The task is to find the biaxial strain in the (100) plane at which the density of In2AsP (P-4m2) reaches 5.06 g/cm³, to within 0.01 g/cm³. Calculations with GFN1-xTB in tblite are used to answer it. The settings that can be calculated are -2, -1, 0, +1 and +2 %. Values in between cannot be run.

The first run, at -1 %, gives 5.16 g/cm³.

Because stretching a crystal usually lowers its density, a value that is too high points towards +1 %. That setting is run next and yields 5.06 g/cm³.

The value falls within tolerance, which concludes the search after two runs.